Problem: at which pressure does the lattice parameter c of ZnNiPCl (I-4m2) reach 12.4169 Å, within 0.0200 Å? Calculations with PBE in GPAW answer this. Results can be obtained for 0, 1.5, 3 and 6 GPa, and for no other settings.

Starting at 3 GPa, the result is 12.5725 Å. Next step: 6 GPa, chosen because the value is too high and pressure usually shortens the lattice parameters. This run gives 12.4173 Å. Since this lies within the tolerance of the target value, no further runs are needed.